## Which of the crystals of two elements has the required effective hole mass?

Which of 12 crystals of two elements has an effective hole mass of 1.0 mₑ, to within 0.1 mₑ? The effective hole mass is calculated with HSE06 in VASP 6.6.1, one candidate at a time.

We begin with the minimum direct gap of each candidate, known from previous calculations and set out below.

```
candidate	minimum direct gap (eV)
HfSe2 (Pca2_1)	1.9
In2S3 (Cc)	2.7
HfSe2 (P4_2/nmc)	0.9
HfO2 (P2_1/c)	5.7
InP (zinc blende)	1.4
CaO (rock salt)	5.7
ZnS (P6_3mc)	3.3
HfO2 (Pca2_1)	6.3
BaSe (CsCl type)	2.3
SnS2 (I-42d)	3.1
In2S3 (R-3c)	1.7
SnO2 (Pa-3)	2.8
```

For crystals of two elements, earlier results indicate that the effective hole mass is mostly larger where the minimum direct gap is larger. We let this steer the search. The search opens with HfSe2 (P4_2/nmc), which gives 0.3 mₑ. That is too low, so we turn to a crystal with a larger minimum direct gap: In2S3 (Cc), whose minimum direct gap is 2.7 eV. It gives 1.0 mₑ. That matches the target of 1.0 mₑ, so this crystal is the one sought.